Search among point defects in crystals that contain germanium for a target defect formation energy

The question was which of 10 point defects in crystals that contain germanium had a defect formation energy of 2.99 eV, within 0.10 eV. It was answered by LDA calculations in CP2K, one candidate after another. The table below lists the outward shift of the neighbours of the candidates, taken from earlier calculations.

| candidate | crystal structure | defect | mean outward shift of neighbours (Å) |
|---|---|---|---|
| GeBi2Te4 | R3m | Ge-on-Bi antisite (site 2 of 2), cell of 28 atoms | −0.114 |
| GaGe3BiTe6 | R3m | Ge vacancy (site 2 of 3), cell of 32 atoms | −0.043 |
| SiGe3Sn2N8 | R3m | Sn-on-Ge antisite, cell of 28 atoms | 0.086 |
| Si2GeSn | Pmm2 | Si vacancy (next to 2 Ge and 2 Si), +1.5% biaxial strain in the (001) plane, cell of 31 atoms | −0.222 |
| GeO2 | Pnnm | O vacancy, −1% biaxial strain in the (100) plane, cell of 23 atoms | −0.051 |
| Si3Ge | P3m1 | Ge vacancy, cell of 35 atoms | −0.258 |
| Si2GeC | P-4m2 | Ge-on-Si antisite, −1% biaxial strain in the (001) plane, cell of 32 atoms | 0.070 |
| Ge3Sn | P3m1 | Sn-on-Ge antisite (site 5 of 6), cell of 32 atoms | 0.104 |
| Si7Ge | R3m | Si vacancy (site 1 of 7), cell of 31 atoms | −0.145 |
| SiGe5Sn2 | R3m | Ge-on-Sn antisite (next to 1 Ge and 3 Sn), cell of 32 atoms | −0.116 |

Among point defects in crystals that contain germanium, a larger outward shift of the neighbours mostly went with a lower defect formation energy in earlier results, and the search made use of this. The first candidate was the Si vacancy in Si7Ge, with a defect formation energy of 2.59 eV. The result was below the target, and the next candidate was chosen with a smaller outward shift of the neighbours. This was the Si vacancy in Si2GeSn (−0.222 Å), which gave 2.94 eV. The search ended here, since this crystal was the one being looked for.